**Screening crystals of three elements for a target band gap**

The search covers 10 crystals of three elements for a band gap of 1.12 eV, within 0.06 eV. Each candidate is run separately with PBEsol in SIESTA.

Each candidate's formation energy, taken from earlier calculations:

| candidate | structure | formation energy (eV/atom) |
|---|---|---|
| Cd4HgS5 | R3m | -0.5604 |
| BaMg2P2 | P-3m1 | -0.9910 |
| TaO2F | P4/mmm | -2.9738 |
| Ga2PbH2 | P-3m1 | 0.1377 |
| MgRh6P4 | P-6m2 | -0.7971 |
| RuMo2Si6 | P-3m1 | -0.1340 |
| NiCu2Ag | I-4m2 | 0.1625 |
| In2SbAs | R3m | -0.1182 |
| ZrTiO4 | P2/c | -3.3512 |
| ScNbS4 | I-4 | -1.1266 |

Among crystals of three elements, those whose formation energy is higher have mostly shown a smaller band gap in earlier results. The search uses this as a guide.

First candidate: RuMo2Si6, with a band gap of 0.00 eV. Since the result falls short of the target, the next candidate is chosen with a lower formation energy. This is ScNbS4, with a formation energy of -1.1266 eV/atom, and its calculation yields 1.60 eV. A straight line through the two latest results reaches the target at a formation energy of about -0.8288 eV/atom. Next is MgRh6P4, the closest left at -0.7971 eV/atom, giving 0.00 eV. A straight line through the last two results puts the target at a formation energy of about -1.0278 eV/atom. Of those left, BaMg2P2 comes nearest (-0.9910 eV/atom) and gives 1.15 eV. BaMg2P2 meets the target with 1.15 eV, after four runs.